Here the goal is an effective electron mass of 0.37 mₑ, to within 0.01 mₑ, and the candidates are 15 crystals that contain strontium. Using PBEsol in FLEUR, we calculate them one at a time. We can start from earlier results, which give the following values of band gap for the candidates.

| candidate | structure | band gap (eV) |
|---|---|---|
| BaSrZr2O6 | Amm2 | 3.23 |
| Sr2TiPbO6 | P4/mmm | 0.35 |
| BaSrHf2O6 | Fm-3m | 3.64 |
| Sr2ZnN2 | I4/mmm | 0.79 |
| SrCd2F6 | P-3m1 | 3.64 |
| Sr3PbSe4 | Pm-3m | 1.27 |
| SrCdNF | R3m | 0.56 |
| Ba2SrSO6 | Fm-3m | 3.63 |
| SrTiO3 | I4/mcm | 1.94 |
| Sr2HfSnO6 | P4/mbm | 2.98 |
| SrF2 | fluorite | 6.89 |
| SrCdF4 | P4/mmm | 4.00 |
| SrMgSe2 | R-3m | 2.17 |
| NaSrSb | P-62m | 0.95 |
| SrMg2N2 | P-3m1 | 1.83 |

Among crystals that contain strontium, a larger band gap has mostly gone together with a larger effective electron mass in earlier results. That helps decide which candidate to try.

The search begins with BaSrHf2O6, giving 0.46 mₑ. The value lies above the target. A crystal with a smaller band gap should help, so Sr2HfSnO6 (2.98 eV) is next, giving 0.37 mₑ. That settles it: this crystal is the one we were after.